Which of 14 crystals of space group C2/m has a degree of spin polarisation near the Fermi level of 62 %, within 2 %? We calculate the degree of spin polarisation near the Fermi level with r2SCAN in the unnamed plane-wave code, one candidate at a time. The structures used here were relaxed beforehand with PBE, another method. Each candidate's mean atomic mass is known in advance and appears in the table.

| candidate | mean atomic mass (u) |
|---|---|
| MnFe6 | 55.72 |
| Fe3Ni4 | 57.47 |
| CoNi2Pd | 70.68 |
| FeNiPd2O4 | 48.92 |
| Cr3Te4 | 95.20 |
| Cd3CuO4 | 58.10 |
| ZrVCr4C4 | 39.82 |
| FeCo | 57.39 |
| Ni2AgAu | 105.56 |
| NiPt | 126.89 |
| FeNi | 57.27 |
| MgNiPd2O4 | 44.98 |
| Nb4VN5 | 49.26 |
| Fe2NiPt | 91.37 |

For crystals of space group C2/m, earlier results suggest that a higher mean atomic mass usually goes with a higher degree of spin polarisation near the Fermi level. This helps us decide which candidate to try.

The first candidate is NiPt, and its degree of spin polarisation near the Fermi level comes out as 70 %.

The result is above the target. Following the rule of thumb, we move to a lower mean atomic mass and choose Ni2AgAu (105.56 u), which gives 66 %.

If the mean atomic mass and the result were linked by a straight line, the target would sit at about 84.23 u. We choose Fe2NiPt, whose mean atomic mass of 91.37 u is closest, and get 61 %.

This is within the tolerance of the target, so this crystal is the one we were looking for.